There are 10 sheets that contain tellurium to choose from, and the target is an ionisation energy of 5.127 eV, within 0.050 eV. Each candidate gets its own r2SCAN+D3(BJ) calculation in VASP.

Each candidate's band gap has been calculated before, and the values are listed below.

| candidate | form | band gap (eV) |
|---|---|---|
| W2TeSe3 | 2 layers | 1.35 |
| Sn4TeSe4S3 | single layer | 1.01 |
| Ga2In4TeSe5 | single layer | 1.52 |
| HfTeSe | parallel, Se over Se | 0.15 |
| Bi2Te3 | 3 layers | 0.81 |
| TiGeTe6 | 2 layers | 0.51 |
| In6Te2Se3S | single layer | 1.92 |
| CrGeTe3 | single layer | 0.69 |
| Bi4Sb2Te9 | single layer | 1.01 |
| Hg4TeSO8 | single layer | 2.72 |

Guided by earlier results for sheets that contain tellurium, the search relies on the finding that those with a larger band gap mostly show a higher ionisation energy. The search starts with Bi2Te3, which gives 5.204 eV. Too high, then. Next is CrGeTe3, whose band gap of 0.69 eV is smaller, and it yields 5.132 eV. This crystal fits, and the search ends here.